The aim here is to find the biaxial strain in the (0001) plane at which CoCu2Ag2 (R3m) has a density of 9.861 g/cm³, within 0.009 g/cm³. The density was calculated with PBEsol in VASP. Only the settings 0, +0.5, +1 and +1.5 % are accessible in these calculations.

Starting at 0 %, we obtain 9.918 g/cm³.

Our value is too high. We know that stretching a crystal usually lowers its density, so the next setting to try is +0.5 %, and it yields 9.860 g/cm³. The result falls within the tolerance, which completes the search after two runs.